We search 11 films with (111) faces for a surface energy of 1.447 J/m², within 0.040 J/m². Candidates are calculated one by one with PBE in GPAW.

The mean nearest-neighbour distance of every candidate is known from earlier calculations. The table lists them.

| candidate | crystal structure | film | mean nearest-neighbour distance (Å) |
|---|---|---|---|
| LiZn(111) | Fd-3m | 14.2 Å | 2.629 |
| NiSi2(111) | fluorite | 12.6 Å | 2.341 |
| CoSi2(111) | fluorite | 18.6 Å | 2.317 |
| Rb2SnBr6(111) | Fm-3m | 12.7 Å | 2.890 |
| NiCu2(111) | fluorite | 19.0 Å | 2.361 |
| Ga2Au(111) | antifluorite | 14.3 Å | 2.678 |
| PbF2(111) | fluorite | 10.4 Å | 2.515 |
| Al(111) | fcc | 21.0 Å | 2.858 |
| Rb2TiCl6(111) | Fm-3m | 11.8 Å | 2.617 |
| Cs2TeCl6(111) | Fm-3m | 18.7 Å | 2.830 |
| Ag(111) | fcc | 9.6 Å | 2.915 |

Earlier results on films with (111) faces show mean nearest-neighbour distance and surface energy moving in opposite directions in most cases. So a larger mean nearest-neighbour distance points to a lower surface energy. The first calculation, for Rb2TiCl6(111), gives a surface energy of 0.055 J/m². That is too low. So we take a crystal with a smaller mean nearest-neighbour distance: CoSi2(111), at 2.317 Å. It gives 1.452 J/m². So this crystal is the one. The search took two runs.